Tuning the maximum zone-centre phonon frequency without LO shift of ScCl3 (R-3) by biaxial strain in the (0001) plane

Goal: find the biaxial strain in the (0001) plane that brings the maximum zone-centre phonon frequency without LO shift of ScCl3 (R-3) to 327.8 cm⁻¹, give or take 2.0 cm⁻¹. Method: PET-OMat-S+D3(BJ), code: UPET 0.3.1. Calculations can be done at 0, +1.5, +3 and +4.5 %, and at no other setting.

The first run, at 0 %, gives 349.5 cm⁻¹. The first run sat at one end of the available range and came out too high, so only settings on one side remain. The next run uses +1.5 % and gives 341.2 cm⁻¹.

Fitting a straight line to the last two runs gives an estimate of about +3.9 %. We take +4.5 %, as close as we can get, and obtain 324.9 cm⁻¹. With the target bracketed by the runs at +1.5 % and +4.5 %, +3 % is the natural next choice. It gives 333.1 cm⁻¹. We stop here with no setting that works. The results for +3 % and +4.5 % lie on either side of 327.8 cm⁻¹, and these two settings are next to each other, so there is nothing in between to try. Neither is within the tolerance. The closest is +4.5 %, giving 324.9 cm⁻¹, and a straight line between the two results crosses the target at about +4.0 %.